The aim of this part of the work was to locate the biaxial strain in the (001) plane for which the mean nearest-neighbour distance of Co3NiRuSi10 (Imm2) equals 2.3150 Å within a tolerance of 0.0007 Å. The calculations were carried out with PBEsol in VASP. Since runs are possible only at 0, +1, +2 and +3 %, the answer is restricted to these values.

The first calculation, at 0 %, gives 2.3054 Å. It is known that stretching a crystal usually moves its atoms apart. As the current result was too low, this pointed to +1 % as the next setting, and the run there gave 2.3103 Å. A straight line through the last two results reaches the target at about +2.0 %. The nearest available setting is +2 %, which gives 2.3137 Å. Because the value moved towards the target but fell short, we went on to +3 %, where the calculation yields 2.3173 Å. The search closed without success. Of the two adjacent settings +2 % and +3 %, whose results enclose the target of 2.3150 Å, +2 % comes nearer with 2.3137 Å, but still lies outside the tolerance, as does the other. Interpolating linearly between them gives about +2.4 % for the target.